This entry determines the biaxial strain in the (100) plane at which Mo4Te2SeS5 (Cm) attains a minimum direct gap of 0.81 eV, within a tolerance of 0.01 eV. The calculations use rev-vdW-DF2 and were run in Quantum ESPRESSO. Calculations can be performed only at the following settings: -1.5, -0.75, 0, +0.75 and +1.5 %.

The initial run is made at 0 %. It gives 0.73 eV. The result lies below the target. To establish which way to move, a second run is made at −1.5 %, yielding 0.86 eV.

On a linear estimate from the preceding two runs, the target should be met near −0.92 %. The next run is at −0.75 %, the nearest setting available, and gives 0.81 eV. The deviation from the target is within the tolerance, and the search ends here.